We are looking for a maximum zone-centre phonon frequency without LO shift of 646 cm⁻¹, within 20 cm⁻¹, among 14 crystals of space group C2/m. The maximum zone-centre phonon frequency without LO shift is calculated for one crystal at a time, with MACE-MPA-0+D3(BJ) in MACE.

Earlier calculations give the mean nearest-neighbour distance for each candidate, as listed here.

| candidate | mean nearest-neighbour distance (Å) |
|---|---|
| LaAlAu2O4 | 2.02 |
| Zr3GeO8 | 2.00 |
| P2TeO8 | 1.58 |
| RbK5I6 | 3.49 |
| HfSn2S6 | 2.56 |
| TaPb2BiO6 | 2.15 |
| ZnSnO3 | 1.97 |
| In2CuAuO4 | 2.01 |
| MgZn4O5 | 2.13 |
| K2LaAlTe4 | 3.06 |
| MgZn6O7 | 2.13 |
| AlGaS3 | 2.30 |
| CuAsBr4 | 2.63 |
| AlInCu2O4 | 1.90 |

Earlier results for crystals of space group C2/m show that those with a larger mean nearest-neighbour distance mostly have a lower maximum zone-centre phonon frequency without LO shift. We use this to guide the choice. We start with AlInCu2O4, which gives 675 cm⁻¹. Too high a result points to a larger mean nearest-neighbour distance, and ZnSnO3, at 1.97 Å, is calculated next, yielding 646 cm⁻¹. This crystal meets the target, and we have found it after two runs.